The aim is to determine at which biaxial strain in the (100) plane the in-plane stress of LiAgBrCl (P4/mmm) reaches -1.3 GPa, within 0.1 GPa. This is addressed with calculations at the PBE level in GPAW. Calculations are available only at -2.4, -1.2, +1.2 and +2.4 %.

Starting at +2.4 %, the calculation gives 1.2 GPa. The value obtained so far is too high. Since more stretching needs more tensile stress, the next setting is +1.2 %, which gives 0.6 GPa. On a linear estimate from the last two points, the target would be met at about -2.6 %. A run at -2.4 %, the nearest setting available, gives -1.3 GPa. This lies within the tolerance, and no further runs are required.